Using UPET with PET-MAD-S 1.6, we calculate the density of 16 crystals that contain rhodium, one at a time, looking for a value of 14.58 g/cm³ within 0.40 g/cm³. The table below lists the mean atomic mass of each candidate, which is already known.

| candidate | structure | mean atomic mass (u) |
|---|---|---|
| Nb3Rh | Pm-3n | 95.41 |
| PtRh3 | I4/mmm | 125.95 |
| RhRu3 | P-6m2 | 101.53 |
| Al2RhRu | Pm | 64.49 |
| RhIrMo6 | P-4m2 | 108.85 |
| PtRh | P-3m1 | 149.00 |
| TiRh | CsCl type | 75.39 |
| CuRhO2 | R-3m | 49.61 |
| Cu3Rh | Cu3Au type | 73.39 |
| Al5Rh2 | P6_3/mmc | 48.68 |
| PtRh | P4/mmm | 149.00 |
| LaRhO3 | Pnma | 57.96 |
| RhO2 | rutile | 44.97 |
| Ti2Al2RhIrRu2 | I4mm | 80.87 |
| BaRh2Sb2 | I4/mmm | 117.33 |
| CdRh | NiAs type | 107.66 |

For crystals that contain rhodium, previous calculations suggest that the mean atomic mass and the density tend to rise together. We choose the next candidate on that basis.

The search begins with Al2RhRu, for which the result is 8.08 g/cm³. Since the value is too low, we try PtRh3, whose mean atomic mass is higher at 125.95 u. The result is 14.78 g/cm³. This is the crystal we were looking for, so the search stops here.